For Na2Sb2TeSe3 (Pm), we want a density of 5.085 g/cm³ (within 0.008 g/cm³) and ask which biaxial strain in the (001) plane gives it. Calculations with PBEsol in VASP were used to find out. Our choice was restricted to the settings we could actually run, which were -3, -2, -1 and 0 %.

The run at −3 % comes out at 5.257 g/cm³. Since stretching a crystal usually lowers its density and our value was too high, it made sense to try −1 % next. That run gave 5.143 g/cm³. Following a straight line through the two latest points, the target should be at roughly 0.0 %. At 0 %, the closest setting available, we get 5.088 g/cm³. We stopped here, since this result is within the tolerance. In total the search took three runs.